At what biaxial strain in the (010) plane does the electronic permittivity of TiO2 (Pbcn) reach 7.253, to within 0.030? This is answered with a series of PBE calculations in VASP 6.6.1. Runs are possible at -3, -1.5, 0, +1.5 and +3 % and at no other setting.

At 0 %, the initial run yields 7.439. The result exceeds the target. To establish the direction, a further run is made at -3 %, returning 7.245. The result is close enough to 7.253, and the search stops here after two runs.